Which of 8 crystals of space group F-43m has a Fermi velocity of 4.28 ×10⁵ m/s within 0.30 ×10⁵ m/s? To answer this, candidates were calculated one after another using PBE as implemented in VASP 6.6.1.

The volume per atom of each candidate, as known from earlier calculations, is listed in the table below.

```
candidate	volume per atom (Å³)
InNiCu2	13.93
Co2AgSn	15.21
NbNiCu2	13.23
MnCoNi2	11.56
Nb2AlCo	15.54
InCu2Ag	16.07
VFeCoSi	11.27
Li2AlAg	15.67
```

For crystals of space group F-43m, earlier calculations indicate that the Fermi velocity is mostly higher where the volume per atom is larger. This relation informed the order in which candidates were examined.

The first candidate is InNiCu2, for which the Fermi velocity comes out at 8.07 ×10⁵ m/s. As the result exceeds the target, we turned to MnCoNi2, whose volume per atom is smaller (11.56 Å³). The calculated value is 1.48 ×10⁵ m/s. Being below the target, this result points to a larger volume per atom. NbNiCu2, with 13.23 Å³, was therefore calculated next and gives 2.49 ×10⁵ m/s. Although the rule guiding the search, combined with the results of three runs, indicates that the desired crystal should have a volume per atom of between 13.23 Å³ and 13.93 Å³, none of the candidates still to be tried lies in that range, and the search therefore ends here. The value closest to the target of 4.28 ×10⁵ m/s was 2.49 ×10⁵ m/s, for NbNiCu2.